## Volume per atom across crystals of space group P2/m that contain molybdenum

There are 13 crystals of space group P2/m that contain molybdenum to choose from. We want one whose volume per atom is 14.149 Å³, to within 0.200 Å³. The volume per atom is calculated for each candidate in turn, with VASP at the PBEsol level. We list the mean atomic mass of each candidate, which is already known.

| candidate | mean atomic mass (u) |
|---|---|
| HfNb2MoN4 | 64.5 |
| WMo | 139.9 |
| NbW2Mo | 139.1 |
| Ti2RuMo | 73.2 |
| TiNb2MoN4 | 48.2 |
| IrMo3O8 | 50.7 |
| NiMo3 | 86.6 |
| ZrWMo2N4 | 65.4 |
| Ti2CoMo | 62.7 |
| HfRu2MoO8 | 50.4 |
| ScVMo2 | 71.9 |
| WMo3O8 | 50.0 |
| ZrNb2MoN4 | 53.6 |

In earlier results for crystals of space group P2/m that contain molybdenum, candidates whose mean atomic mass is higher mostly have a volume per atom that is larger. We rely on this when choosing.

Candidate 1 is TiNb2MoN4. It gives 10.139 Å³. Too low. We move to a higher mean atomic mass and try NiMo3 (86.6 u). The result is 14.225 Å³. This is the crystal the search was after. It took two runs to find it.